Question: at which strain along [100] under uniaxial stress does the band gap of Si3GeC2 (Cmc2_1) come to 2.053 eV, within 0.010 eV? I answer it with GLLB-SC calculations in GPAW 26.7.0. Before computing the values, I relaxed the structures with HSE06. My choice is limited to -0.5, 0, +0.5 and +1 %.

First run, at 0 %: 1.984 eV. Too low, direction unknown. I try +0.5 % and get 1.914 eV. Drawing a straight line through the last two results, I expect the target at about -0.49 %. At -0.5 %, the nearest setting, the result is 2.048 eV. This result is within the tolerance, so no further runs are needed.